Target: a maximum zone-centre phonon frequency without LO shift of 356.3 cm⁻¹, within 20.0 cm⁻¹, among 10 crystals of three elements. Calculations run one candidate at a time, with PET-OMat-S in UPET. The table gives the mean atomic mass of each candidate, known in advance.

| candidate | structure | mean atomic mass (u) |
|---|---|---|
| Mn3Ga2Fe3 | C2/m | 59 |
| Li2GaNi3 | R-3m | 43 |
| LuPdSb | half-Heusler | 134 |
| In4Sb3P | Amm2 | 107 |
| SrAg2Te2 | P-3m1 | 112 |
| NbMnC2 | Amm2 | 43 |
| Zr3Ta3C4 | P3m1 | 86 |
| TiNi4Mo | C2/m | 63 |
| Ta4Co7Ni | C2/m | 100 |
| CdNi2O4 | I4_1/a | 42 |

In crystals of three elements, mean atomic mass is a useful guide, since earlier results mostly pair a higher mean atomic mass with a lower maximum zone-centre phonon frequency without LO shift.

First candidate: Zr3Ta3C4, with a maximum zone-centre phonon frequency without LO shift of 619.7 cm⁻¹. That is too high, so the next candidate should have a higher mean atomic mass: LuPdSb, with 134 u, which gives 148.8 cm⁻¹. A linear estimate from the last two results points to a mean atomic mass near 113 u. The closest remaining candidate is SrAg2Te2, at 112 u, which gives 124.2 cm⁻¹. For SrAg2Te2 the value moved away from the target, against the rule of thumb. The mean atomic mass alone does not decide, and the search continues. Since the value is too low, Ta4Co7Ni is tried next for its lower mean atomic mass of 100 u. It gives 368.5 cm⁻¹. This is the crystal sought, and the search ends.